**Searching among crystals of three elements for a crystal with a prescribed band gap**

We search 15 crystals of three elements for a crystal with a band gap of 1.7 eV, accepting deviations up to 0.1 eV. Each candidate is calculated separately with PBE+D3(BJ) in Quantum ESPRESSO. All calculations start from crystal structures that had been relaxed beforehand with r2SCAN.

The candidates are listed below together with their mean atomic mass, which is known beforehand.

| candidate | structure | mean atomic mass (u) |
|---|---|---|
| Ca2PbO4 | Pbam | 50.19 |
| Mg3Zn5O8 | Pm | 32.99 |
| Al6As5P | Pm | 47.29 |
| ZnCd5Te6 | P31m | 116.09 |
| ZnCO3 | R-3c | 25.08 |
| AgPS3 | C2/m | 47.00 |
| Cs3As2I9 | P-3m1 | 120.76 |
| Cs3Sb2I9 | P-3m1 | 127.45 |
| NaBiS2 | I4_1/amd | 74.02 |
| In2AsN | P-4m2 | 79.64 |
| In4AsN3 | P-43m | 72.03 |
| In6As5N | P3m1 | 89.79 |
| NaNO2 | Imm2 | 17.25 |
| MgHg3S4 | Pm | 94.29 |
| ZnHgS2 | Cm | 82.52 |

Earlier results for crystals of three elements show that those with a higher mean atomic mass mostly have a smaller band gap, and this guides the choice of the next candidate. As the first candidate we take Cs3As2I9. Its band gap comes out at 1.3 eV. The result is below the target, so we continue with ZnCd5Te6, a candidate with a lower mean atomic mass (116.09 u), and obtain 0.7 eV. Contrary to the guiding rule, ZnCd5Te6 moved the result away from the target, indicating that more than the mean atomic mass is involved. We continue with the remaining candidates. Since the result lies below the target, we turn to a crystal with a lower mean atomic mass, namely ZnHgS2 at 82.52 u. It gives 0.6 eV. With ZnHgS2 the value moved in the wrong direction, so the mean atomic mass alone does not decide the result. Nevertheless, the search is continued. To raise the value toward the target, a crystal with a lower mean atomic mass is chosen next: AgPS3, at 47.00 u, which gives 1.3 eV. The straight line through the last two results hits the target near 26.70 u in mean atomic mass. Of the crystals left, ZnCO3 is nearest, with 25.08 u. It comes out at 3.7 eV. To bring the value down toward the target, a crystal with a higher mean atomic mass is chosen next: Mg3Zn5O8, at 32.99 u, which gives 1.6 eV. With this value inside the tolerance, the crystal sought has been found, and the search ends after six runs.